Among 13 crystals of the Cu3Au type, we seek one with a bulk modulus of 247 GPa, allowing a deviation of 8 GPa. Each candidate is calculated separately with r2SCAN, using the unnamed plane-wave code. Earlier calculations give the volume per atom of each candidate, and these values are listed in the following table.

| candidate | volume per atom (Å³) |
|---|---|
| ThY3 | 32.700 |
| Ni3Pd | 11.739 |
| NbZn3 | 14.841 |
| LiCd3 | 19.997 |
| Ti3Zn | 16.012 |
| AlPt3 | 14.707 |
| RhRu3 | 13.567 |
| InPt3 | 16.168 |
| CoCu3 | 11.566 |
| Fe3As | 12.730 |
| YGa3 | 19.143 |
| PdPt3 | 15.152 |
| AuPd3 | 15.549 |

Earlier results for crystals of the Cu3Au type show that those with a larger volume per atom mostly have a lower bulk modulus, and this guided the choice of candidates.

Calculating InPt3 first yields a bulk modulus of 219 GPa. To bring the value up, the search turns to AlPt3, which has a smaller volume per atom of 14.707 Å³. Its result is 248 GPa. That result matches the target of 247 GPa, so this crystal is the one that was sought.